The question addressed here is what share of Na replaced by Li gives NaH (rock salt) a volume per atom of 9.7 Å³, within 0.3 Å³. It is answered by a sequence of r2SCAN+D3(BJ)-ATM calculations in the unnamed plane-wave code. Calculations are available only at the following settings: 0, 25, 50, 75 and 100 %.

The first run, at 50 %, gives 10.9 Å³. As the result exceeds the target and the direction of change is not yet known, a further run follows at 25 %, giving 12.2 Å³. A straight line through the last two runs reaches the target at about 73 %. The nearest available setting is 75 %, which gives 9.5 Å³. This is close enough to the target of 9.7 Å³ to satisfy the tolerance. The search therefore ends, having required three runs.

Each of the preceding runs appears below, listed in the order of calculation.

| share replaced (%) | volume per atom (Å³) |
|---|---|
| 50 | 10.9 |
| 25 | 12.2 |
| 75 | 9.5 |